This search covers 10 films with (11-20) faces. The goal is an ionisation energy of 5.9 eV, within 0.1 eV. Candidates are calculated one at a time with RPBE+D3 in GPAW. Before these calculations, all structures were relaxed with PBEsol.

For each candidate, the band gap is already known from previous calculations. The table collects them.

```
candidate,crystal structure,film,band gap (eV)
KSr2AsI2(11-20),P-6m2,9.0 Å,0.8
GaIn2Sb3(11-20),P3m1,6.8 Å,0.2
GaInAsN(11-20),P3m1,7.5 Å,0.7
GaP(11-20),wurtzite,11.5 Å,1.6
AlAs(11-20),wurtzite,6.0 Å,1.0
Al2SbP(11-20),P3m1,12.3 Å,0.9
SrPbF4(11-20),R-3m,8.3 Å,4.9
SrCaF4(11-20),R-3m,4.0 Å,5.7
CdSiCS(11-20),P3m1,10.0 Å,0.9
CdZnS2(11-20),R3m,7.9 Å,2.1
```

Among films with (11-20) faces, a larger band gap mostly goes with a higher ionisation energy. This is known from earlier results. It guides the choice of candidates.

We start with Al2SbP(11-20). The result is 4.7 eV. This is too low. So we pick a crystal with a larger band gap: CdZnS2(11-20), with 2.1 eV. It gives 6.0 eV. The tolerance is met. We have found the crystal we were looking for.